For Pd3Sn (Cu3Au type), the task is to find the biaxial strain in the (111) plane at which the density comes to 12.33 g/cm³, give or take 0.04 g/cm³. The runs were done with LDA in the unnamed code. One thing to be aware of is that the setting cannot be varied freely. Runs are possible at -3, -1.5, 0, +1.5 and +3 % and at no other values.

A first run at +1.5 % gives 11.71 g/cm³. The current result is too low, and stretching a crystal usually lowers its density. Putting those two together, the next setting to try was -1.5 %. It gave 12.11 g/cm³. Drawing a straight line through the last two results puts the target at roughly -3.2 %. The closest setting I could use is -3 %, and it gives 12.31 g/cm³. This result is within the tolerance, which ends the search.